Which of 10 crystals of space group C2/m has a band gap of 0.4 eV, within 0.1 eV? We calculate the band gap with r2SCAN in the unnamed plane-wave code, one candidate at a time. The table gives the known mean atomic mass of every candidate.

```
candidate  mean atomic mass (u)
RbAg3Se2                     95
AgO2                         47
TaF5                         46
Nb2O5                        38
Hg                          201
Si                           28
V2O5                         26
Pb                          207
Al3Cu2                       42
NiO2                         30
```

Among crystals of space group C2/m, a higher mean atomic mass has mostly gone with a smaller band gap in earlier results. This guides which candidate to try next.

We start with TaF5, which gives 6.3 eV. The result lies above the target, so we pick Pb, whose mean atomic mass of 207 u is higher. Its result is 0.0 eV. We next take Hg, whose mean atomic mass of 201 u is closest to the linear estimate of 197 u from the last two results. It gives 0.0 eV. The value is too low. RbAg3Se2, whose mean atomic mass is lower at 95 u, comes next and gives 0.4 eV. This crystal therefore meets the target of 0.4 eV, and the search is complete.